**Tuning the density of ZrN (rock salt) by biaxial strain in the (001) plane**

To establish the biaxial strain in the (001) plane at which the density of ZrN (rock salt) equaled 7.031 g/cm³ to within 0.020 g/cm³, a series of PET-MAD-S 1.6 calculations was run in UPET. Only the settings -1.2, 0, +1.2 and +2.4 % were available for the calculations.

At 0 %, the initial run resulted in 7.183 g/cm³. The next step followed from the fact that stretching a crystal usually lowers its density. Given that the value so far was too high, +2.4 % was evaluated and produced 6.903 g/cm³.

Drawing a straight line through the last two points gave an estimate of about +1.3 %. The nearest available setting was +1.2 %, which gave 7.039 g/cm³. This value fell within the tolerance, so the search was concluded after three runs.